## Locating a specified minimum direct gap among films that contain scandium

The search covers 17 films that contain scandium. Target: a minimum direct gap of 3.468 eV, tolerance 0.100 eV. Each candidate is calculated separately with PBEsol in Quantum ESPRESSO. Candidate mean nearest-neighbour distances from earlier calculations are tabulated below.

| candidate | crystal structure | film | mean nearest-neighbour distance (Å) |
|---|---|---|---|
| ScAuO2(10-10) | P6_3/mmc | 13.9 Å | 2.034 |
| Sc2GeTe4(100) | I-4m2 | 5.8 Å | 2.757 |
| ScAl5N6(010) | C2/m | 13.2 Å | 1.979 |
| Sc3AlInN5(010) | Imm2 | 9.0 Å | 2.152 |
| YSc2N3(010) | Immm | 4.6 Å | 2.151 |
| YSc2InN4(100) | I-4m2 | 4.6 Å | 2.166 |
| Y2Sc3N5(100) | C2/m | 14.2 Å | 2.182 |
| ScNbO4(100) | Pmn2_1 | 6.8 Å | 1.892 |
| YSc4N5(100) | C2/m | 13.9 Å | 2.139 |
| Y2Sc2InN5(110) | I4mm | 7.0 Å | 2.227 |
| La2ScAlO6(11-20) | R-3 | 5.6 Å | 1.979 |
| Sc2HfGeO7(010) | Cm | 4.4 Å | 1.868 |
| Sc2GaN3(001) | I4/mmm | 6.6 Å | 2.098 |
| ScAlO3(11-20) | R3c | 5.1 Å | 1.881 |
| ScAlInN3(010) | Imm2 | 8.9 Å | 2.121 |
| YScInN3(110) | I4mm | 9.4 Å | 2.233 |
| Sc2O3(0001) | P-3m1 | 5.5 Å | 2.110 |

Within films that contain scandium, earlier results link a larger mean nearest-neighbour distance to a smaller minimum direct gap in most cases. The selection relies on this. The search starts with ScAl5N6(010), which gives 0.892 eV. To raise the value, a crystal with a smaller mean nearest-neighbour distance is taken: Sc2HfGeO7(010), at 1.868 Å. Its result is 3.427 eV. This is the crystal sought, and the search ends.